**Screening crystals that contain sulfur for a specified formation energy**

Among 13 crystals that contain sulfur, a formation energy of 0.336 eV/atom, within 0.070 eV/atom, is sought. Each candidate is calculated in turn with PBEsol in CP2K 2026.2.

For all candidates the mean atomic mass is known and listed below.

```
candidate    structure  mean atomic mass (u)
CdHgSeS           P3m1                   106
W2S3O3            C2/m                    64
Li6WGeS8         P-42m                    35
Sn4PbS5         I4/mmm                    84
KTaSO2            P4mm                    57
RbYS2             R-3m                    60
Cd2Pb3Te2S3        R3m                   120
HfSnS4            Cmmm                    71
KYSO              P2/m                    44
Pb6Te3Se2S        C2/m                   151
MgZn2CdS4         P3m1                    49
Au8S              Immm                   179
LiGaS2           I-42d                    35
```

The choice is guided by earlier results for crystals that contain sulfur: a higher mean atomic mass usually comes with a higher formation energy. The first candidate is MgZn2CdS4, with a formation energy of −0.900 eV/atom. The result lies below the target, so Cd2Pb3Te2S3 is tried next, as its mean atomic mass is higher (120 u). It gives −0.436 eV/atom. The value lies below the target, so Au8S is chosen for its higher mean atomic mass, 179 u. It yields 0.291 eV/atom. This is within the tolerance, and the search stops at this crystal after three runs.